Out of 14 crystals of space group P4/mmm we seek one whose density is 5.057 g/cm³ to within 0.300 g/cm³, computing the density for one candidate at a time with PET-OMAD-S in UPET 0.3.1.

The mean atomic mass of each candidate is already known and is listed below.

```
candidate   mean atomic mass (u)
Cs2ScCuBr6                 85.37
AlPb                      117.09
TlCu4Se3                   86.93
Mg4GeSn                    48.09
Al2Ru                      51.68
TiTaCN                     63.71
CaSnPb2                   143.30
RbKH2                      31.65
Ba2YTi3O8                  45.37
CaSnBi2                   144.19
BaMg4Si3                   39.85
Al3Cu2Ir                   66.71
GaInS2                     62.17
TaRh2Ir                   144.75
```

Among crystals of space group P4/mmm, a higher mean atomic mass has mostly gone together with a higher density in earlier results. The search uses this as a guide. We start with Al3Cu2Ir. Its density comes out as 8.484 g/cm³. The result lies above the target, which points to a lower mean atomic mass. The next candidate is RbKH2, with 31.65 u, and it gives 2.175 g/cm³. From the last two points, a straight line suggests a mean atomic mass of about 47.67 u. Among those left, Mg4GeSn is closest at 48.09 u. Its result is 3.404 g/cm³. Joining the last two results by a straight line gives a mean atomic mass of roughly 70.20 u for the target. The nearest candidate left is TiTaCN (63.71 u), and it gives 10.358 g/cm³. Assuming a linear relation through the last two results, the target corresponds to a mean atomic mass of about 51.80 u. The remaining candidate closest to this is Al2Ru, with a mean atomic mass of 51.68 u, and it yields 5.199 g/cm³. That is within the tolerance, so this is the crystal the search was meant to find.